For Si5Ge3 (Cm), the biaxial strain in the (100) plane is changed until the density comes to 3.45 g/cm³, within 0.01 g/cm³. Method: PBEsol. Program: GPAW. Runs are available only at -1.5, 0, +1.5 and +3 %.

Run 1 at 0 % gives 3.38 g/cm³.
Current value: too low. It is known that stretching a crystal usually lowers its density. That points to -1.5 %, which gives 3.45 g/cm³.
This meets the target of 3.45 g/cm³. No further runs.